### A screen of crystals of space group Pmn2_1 by minimum direct gap

The question addressed here is which of 8 crystals of space group Pmn2_1 reaches a minimum direct gap of 3.544 eV, allowing a deviation of 0.100 eV. Candidates were calculated singly with PBEsol in FLEUR.

The table below lists the mean atomic mass of each candidate, which is already known.

```json
[
  {"candidate": "Pb2SeS", "mean atomic mass (u)": 131.4},
  {"candidate": "GaInTeS", "mean atomic mass (u)": 86.1},
  {"candidate": "SrCaH4", "mean atomic mass (u)": 22.0},
  {"candidate": "MgZnO2", "mean atomic mass (u)": 30.4},
  {"candidate": "InAlSb2", "mean atomic mass (u)": 96.3},
  {"candidate": "RuAsP", "mean atomic mass (u)": 69.0},
  {"candidate": "GaAlN2", "mean atomic mass (u)": 31.2},
  {"candidate": "InAlN2", "mean atomic mass (u)": 42.5}
]
```

In earlier results for crystals of space group Pmn2_1, crystals with a higher mean atomic mass have mostly shown a smaller minimum direct gap. This observation is used to choose among the candidates. The value obtained for Pb2SeS, the starting candidate, is 0.163 eV. The value lies below the target. SrCaH4, whose mean atomic mass is lower at 22.0 u, is therefore calculated next and gives 3.540 eV. This is the crystal that was looked for, and the search concludes after two runs.